Among 11 crystals that contain selenium, a crystal with a minimum direct gap of 0.601 eV, within 0.070 eV, was sought. Candidates were calculated one after another with r2SCAN+D3(BJ) in the unnamed code.

The mean atomic mass of each candidate was already known and is listed in the following table.

\begin{tabular}{lrr}
\hline
candidate & structure & mean atomic mass (u) \\
\hline
MoTeSe & P-6m2 & 100.84 \\
Mo2SeS3 & P3m1 & 61.18 \\
Mg6Se5S & R3 & 47.73 \\
Zn5Te2Se2S & R3m & 77.21 \\
Zr3HfSe8 & P-4m2 & 90.33 \\
Bi4Te4SeS & P2/m & 145.74 \\
GaPSe2S2 & C2 & 53.79 \\
SnSeS & P2/m & 76.58 \\
GeAsSe & Pnna & 75.51 \\
PH2SeC8F3 & P-1 & 17.67 \\
H3Se2C4NO & P-1 & 21.73 \\
\hline
\end{tabular}

For crystals that contain selenium, a higher mean atomic mass had mostly coincided with a smaller minimum direct gap in earlier results, so candidates were selected with this in mind.

1. For the first candidate, Mo2SeS3, the calculation gave a minimum direct gap of 0.999 eV.
2. This was too high, so a crystal with a higher mean atomic mass was tried next: Zn5Te2Se2S, with a mean atomic mass of 77.21 u. It gave 0.913 eV.
3. A straight line through the last two results placed the target at a mean atomic mass of about 135.37 u. Of the remaining candidates, Bi4Te4SeS came nearest, with 145.74 u, and gave 0.583 eV.

This crystal met the target within the tolerance, which concluded the search after three runs.